We search for the biaxial strain in the (10-10) plane at which the band gap of Ga2AsP (P3m1) equals 0.74 eV within 0.02 eV, using PBEsol in VASP 6.6.1. Runs can only be done at -3, -2, -1 and 0 %. Nothing in between is available.

We start at 0 % and obtain 0.82 eV. With the first run at an extreme setting giving too high a value, there was only one way to go, and -2 % was run next, giving 0.63 eV. From a linear estimate through the last two points, the target lies near -0.8 %. The closest available setting, -1 %, yields 0.74 eV. That is close enough to the target of 0.74 eV, so the search stops here after three runs.